This section concerns the biaxial strain in the (001) plane needed for the density of AlPO4 (I-4) to reach 2.267 g/cm³, within a tolerance of 0.007 g/cm³. I ran r2SCAN calculations in the unnamed code at successive settings. Calculations can be carried out only at the following settings: -2, -1, 0, +1 and +2 %.

I started the search at 0 %, which gave 2.196 g/cm³.

The value obtained so far was too low. Since stretching a crystal usually lowers its density, I chose −2 % as the next setting, which gave 2.266 g/cm³. With this value inside the tolerance, I stopped the search after two runs in total.